Calculations with PET-OMat-S in UPET are used to find the share of Pt replaced by Pd at which the formation energy of SrPt2 (cubic Laves) equals -0.81 eV/atom to within 0.01 eV/atom. Only 0, 25, 50, 75 and 100 % are available as settings for the runs.

The initial calculation is made at 50 % and returns -0.76 eV/atom. The result lies above the target. A second run at 0 % is made to find the direction and yields -0.87 eV/atom.

A straight line through the two latest points meets the target near 27 %, so 25 % is chosen. Result: -0.81 eV/atom. This is within tolerance of the target, and the search ends.